The question is at which share of Ta replaced by Zr the lattice parameter c of TaC (rock salt) reaches 4.59 Å, within 0.01 Å. I answer it with PBEsol calculations in VASP. The available runs cover 0, 33.3, 66.7 and 100 %, with nothing in between.

The first result, at 0 %, is 4.45 Å. A value below the target came from the very first run, which used an extreme setting. Only the settings on the opposite side are left, and 66.7 % is tried next, giving 4.59 Å. It falls within the tolerance, which ends the search after two runs.